Among 11 crystals of space group Pmmn, we look for one with a density of states near the Fermi level of 0.605 states/eV per atom within 0.030 states/eV per atom. PBE calculations in SIESTA 5.4.2 handle one candidate after the other. All structures use geometries that PBEsol relaxed beforehand. We already know the mean atomic mass of every candidate, as the following table shows.

```
candidate  mean atomic mass (u)
V2SeS                      53.2
Nb2CN                      53.0
Ni3Ru                      69.3
TaNi3                      89.3
ZrTiN2                     41.8
Ag3Au                     130.1
FeNi3                      58.0
Ag3Sn                     110.6
ZrTi                       69.5
InAu3                     176.4
Cu3Sn                      77.3
```

This trend holds for crystals of space group Pmmn in earlier results: as the mean atomic mass gets higher, the density of states near the Fermi level mostly gets lower. It guides which candidate comes next. First, we calculate InAu3 and obtain 0.302 states/eV per atom. The result falls short of the target. We pick Ag3Au, with a lower mean atomic mass of 130.1 u, and obtain 0.234 states/eV per atom. With Ag3Au, the value moves away from the target, which shows that the mean atomic mass is not the only factor at work. Since the value is too low, we move to a lower mean atomic mass and calculate Ag3Sn (110.6 u), which yields 0.254 states/eV per atom. Too low, so we choose TaNi3, whose mean atomic mass is lower at 89.3 u. Its result is 0.610 states/eV per atom. This is the crystal the search looks for, so the search stops.